**A screen of crystals of space group R3c that contain oxygen by effective electron mass**

Which of 9 crystals of space group R3c that contain oxygen has an effective electron mass of 0.41 mₑ, within 0.02 mₑ? The effective electron mass is calculated for one candidate at a time. The calculations use PBEsol in ABINIT 10.8.3.

Earlier calculations give the minimum direct gap of each candidate. The table lists them.

| candidate | minimum direct gap (eV) |
|---|---|
| ScGaO3 | 4.0 |
| ScInO3 | 2.8 |
| YInO3 | 2.8 |
| HfZnO3 | 3.6 |
| LuGaO3 | 3.6 |
| GaInO3 | 1.8 |
| MgTiO3 | 3.6 |
| AlInO3 | 2.4 |
| ScBiO3 | 3.1 |

Earlier results cover crystals of space group R3c that contain oxygen. In them, the effective electron mass is mostly larger where the minimum direct gap is larger. This helps decide which candidate to try. The first candidate is ScBiO3. Its effective electron mass comes out at 0.73 mₑ. The value is too high. The next crystal, ScInO3, has a smaller minimum direct gap: 2.8 eV. It gives 0.39 mₑ. This crystal meets the target of 0.41 mₑ. The search is complete.